For CaMoO3 (cubic perovskite), we want the pressure at which its maximum zone-centre phonon frequency without LO shift equals 737.01 cm⁻¹ within 5.00 cm⁻¹. Runs with PET-OMAD-S in UPET settle this. Calculations were possible only at 0, 3, 6 and 12 GPa.

At 0 GPa, the first calculation gives 684.92 cm⁻¹. With the first run at an extreme setting and its value too low, every remaining setting lies on one side of it. Of these, we take 6 GPa next, and it gives 735.57 cm⁻¹. The result is within the tolerance, so the search is complete after two runs in total.